At which pressure does the maximum zone-centre phonon frequency without LO shift of Sn3Se2S (P-3m1) come to 211.2 cm⁻¹, within 0.9 cm⁻¹? We answer this with PBEsol calculations in VASP. Runs are available at 0, 1.5, 3 and 4.5 GPa and at no other setting.

The first run, at 0 GPa, gives 199.1 cm⁻¹. With the first run at an end setting already too low, the search continues in the one direction left open. It tries 1.5 GPa and obtains 205.4 cm⁻¹. Drawing a straight line through the last two results places the target near 2.9 GPa. We take 3 GPa, the nearest setting we can use, and obtain 211.5 cm⁻¹. At 3 GPa, we obtain 211.5 cm⁻¹, within the tolerance of the target, after three runs.